**Selecting from sheets that contain tellurium by minimum direct gap**

This brief records a search among 10 sheets that contain tellurium for a minimum direct gap of 0.5 eV (tolerance 0.1 eV). Each candidate is calculated in turn with CP2K 2026.2 at the LDA level. The table below lists the mean nearest-neighbour distance of each candidate, taken from previous calculations.

| candidate | form | mean nearest-neighbour distance (Å) |
|---|---|---|
| Sb4Te3Se3 | 3 layers | 2.903 |
| GaIn5Te6 | single layer | 2.709 |
| AsTeCl | single layer | 2.699 |
| ScSnSbTe4 | single layer | 2.953 |
| Sn2BiSb3Te8 | 2 layers | 3.027 |
| Bi2Te2S | single layer | 2.947 |
| PbBi2Te4 | 2 layers | 3.090 |
| ZnPbTe2 | 2 layers | 2.706 |
| ScGeSbTe4 | single layer | 2.892 |
| GeTe | single layer | 2.690 |

In earlier results for sheets that contain tellurium, the mean nearest-neighbour distance and the minimum direct gap mostly move in opposite directions, so that a larger mean nearest-neighbour distance tends to accompany a smaller minimum direct gap. This informs the choice of candidate. The search starts with Sn2BiSb3Te8, and the result is 0.3 eV. Being too low, the last result points to a smaller mean nearest-neighbour distance. ScSnSbTe4, with 2.953 Å, is calculated next and gives 0.5 eV. This is the crystal that was sought, and the search ends here.